**Choice of the biaxial strain in the (0001) plane for a wanted density in Sb2Te3 (R-3m)**

The density of Sb2Te3 (R-3m) is to be brought to 6.45 g/cm³, within 0.02 g/cm³. The required biaxial strain in the (0001) plane is found by runs with PBE+D3(BJ), done in VASP. The runs are limited to -3, -1.5, 0, +1.5 and +3 %.

The first run is made at -3 %. It gives 6.81 g/cm³. 0 % is chosen next. The reason is that the current value is too high and stretching a crystal usually lowers its density. The run at 0 % gives 6.61 g/cm³. A straight line through the last two runs reaches the target at about +2.4 %. The nearest available setting is +3 %. It gives 6.44 g/cm³. This is within the tolerance, and the search ends.